The question is which of 11 crystals that contain indium has a maximum zone-centre phonon frequency without LO shift of 435 cm⁻¹, to within 20 cm⁻¹. We answer it with PBEsol calculations in VASP 6.6.1, one candidate at a time. The following table gives the mean nearest-neighbour distance of each candidate as obtained in earlier calculations.

```
candidate    structure  mean nearest-neighbour distance (Å)
AlIn2AsN2        I-4m2                               2.1492
Ga4In3Sb7          R3m                               2.6938
In3Sb2As          Imm2                               2.7028
AlGa3In2Sb6       P3m1                               2.6868
InCuAg            I4mm                               2.7287
Ta3InC           Pm-3m                               2.3314
AlGaIn2Sb4         R3m                               2.7009
Al2In2BiAs3       Amm2                               2.5583
AlIn2Sb2N        I-4m2                               2.4503
ScInCu2O4        P-3m1                               1.9002
ScInW2O8         P-3m1                               1.8990
```

Among crystals that contain indium, a larger mean nearest-neighbour distance mostly goes with a lower maximum zone-centre phonon frequency without LO shift in earlier results. We use this trend to choose the next candidate.

1. Starting with Al2In2BiAs3, we find a maximum zone-centre phonon frequency without LO shift of 336 cm⁻¹.
2. Since the result is too low, the next candidate has a smaller mean nearest-neighbour distance. For AlIn2Sb2N (2.4503 Å), we obtain 353 cm⁻¹.
3. The last two results place the target at a mean nearest-neighbour distance of about 1.9294 Å on a straight line. Nearest among the remaining crystals is ScInCu2O4 (1.9002 Å), which gave 731 cm⁻¹.
4. A linear estimate from the last two points suggests a mean nearest-neighbour distance near 2.3310 Å. The closest remaining candidate is Ta3InC, at 2.3314 Å, giving 663 cm⁻¹.

Search terminated without result. From the results so far and the search rule, the sought crystal should have a mean nearest-neighbour distance between 2.3314 Å and 2.4503 Å. None of the untried candidates falls in this interval. Closest value obtained: 353 cm⁻¹, for AlIn2Sb2N.